## Screening crystals of space group P6_322 for a target mean nearest-neighbour distance

Among 10 crystals of space group P6_322, we look for one whose mean nearest-neighbour distance equals 3.0767 Å, within 0.0400 Å, calculating one candidate after another with PBEsol in VASP 6.6.1. The mean atomic mass of each candidate is already known and appears in the table below.

\begin{tabular}{lr}
\hline
candidate & mean atomic mass (u) \\
\hline
Nb3VSe6 & 80.35 \\
GeO2 & 34.88 \\
Nb3MnSe6 & 80.75 \\
Ca2ZnTe3 & 88.06 \\
NbAl5 & 37.97 \\
Ni3C & 47.02 \\
Zr3N & 71.92 \\
Zr3O & 72.42 \\
Ni3P & 51.76 \\
Ti3N & 39.40 \\
\hline
\end{tabular}

Earlier results for crystals of space group P6_322 show that those with a higher mean atomic mass mostly have a larger mean nearest-neighbour distance. This guides the choice of the next candidate.

1. The search begins with Zr3N. Its mean nearest-neighbour distance comes out at 2.2460 Å.
2. To bring the result up toward the target, we choose a higher mean atomic mass: Ca2ZnTe3 with 88.06 u, giving 3.0556 Å.

With this result, the crystal matches the target, and the search finishes.